## Looking for a target band gap among crystals that contain aluminium

Using PBE+D3 in CP2K 2026.2, we calculate the band gap of 12 crystals that contain aluminium one by one until one comes within 0.060 eV of 1.482 eV.

Known mean atomic mass of the candidates:

```
candidate    structure  mean atomic mass (u)
Al3AsP2           C222                 36.30
Al3SbAs2         I-4m2                 58.76
AlInAsP           Pmm2                 61.92
AlB7N8           P-6m2                 13.42
InAlN2          P4/mmm                 42.45
AlBAs2           P-6m2                 46.91
Ba2Al2HgO6        R-3m                 56.84
AlInCu2Se4         I-4                 73.10
Al5Ga2As5P2        R3m                 50.78
AlGaSbAs          P3m1                 73.35
Al3GaAs2P2         R3m                 45.31
Al3As2N           Imm2                 40.80
```

The choice is guided by a trend seen in earlier results for crystals that contain aluminium: the ones with a higher mean atomic mass mostly have a smaller band gap.

1. We start with AlInCu2Se4, which gives 0.188 eV.
2. To bring the value up, we choose a crystal with a lower mean atomic mass, namely Al3GaAs2P2 (45.31 u). The result is 1.314 eV.
3. From the last two results, a straight line suggests a mean atomic mass of about 41.16 u. Among the remaining crystals, Al3As2N with 40.80 u is closest. It gives 0.000 eV.
4. The result for Al3As2N moved away from the target, against the rule of thumb, so the mean atomic mass is not all that counts here. We carry on with the search. Since that falls short, we go for a lower mean atomic mass. AlB7N8, with a mean atomic mass of 13.42 u, gives 2.657 eV.
5. The result is above the target, so we move to a higher mean atomic mass and try Al3AsP2, at 36.30 u. It gives 1.450 eV.

This is close enough to the target of 1.482 eV, so the search ends with this crystal after five runs.